Target: a longitudinal speed of sound of 5.483 km/s for InN (wurtzite), within 0.010 km/s. Parameter: biaxial strain in the (0001) plane. Method: PBEsol in Quantum ESPRESSO 7.5. Settings other than -1.2, 0, +1.2 and +2.4 % cannot be run.

The search starts at +1.2 %, with a result of 5.396 km/s. This is below the target. Since one run does not show which direction to take, a second run is made at -1.2 %. It gives 5.546 km/s. A straight line through the last two runs reaches the target at about -0.2 %. The nearest available setting is 0 %, which gives 5.477 km/s. This meets the target of 5.483 km/s within the tolerance, and the search stops here.